The task is to find the pressure that brings the density of HfSnO4 (P-4m2) to 9.50 g/cm³ within 0.04 g/cm³. To this end, calculations were performed with PBEsol in SIESTA 5.4.2. Runs are possible at 0, 5, 10, 15 and 20 GPa and at no other settings.

The initial run was made at 20 GPa and produced 9.66 g/cm³. Because pressure raises the density, a value that is too high indicates which side of the range to pursue. The run at 10 GPa was chosen on that basis and yields 9.28 g/cm³.

A straight line through the last two runs reaches the target at about 15.8 GPa. The nearest available setting is 15 GPa, which gave 9.48 g/cm³. The result is within the tolerance, so no further runs are required.